This search looks for the biaxial strain in the (100) plane at which the band gap of B3As2P (Imm2) equals 1.63 eV, to within 0.01 eV. All runs are done with HSE06@PBE in GPAW 26.7.0. Relaxation of the structures was done earlier, using r2SCAN. The search is limited to the settings 0, +0.8, +1.6 and +2.4 %, since runs are possible there and nowhere else.

Starting at 0 %, the calculation gives 1.81 eV. An end setting was tried first, and the value it gave lies above the target. The remaining candidates are therefore all on one side. +0.8 % is next and yields 1.74 eV.

A straight line through the last two points crosses the target at about +2.06 %. Of the available settings, +2.4 % is nearest. It gives 1.63 eV. This result is close enough to the target, so no further run is needed.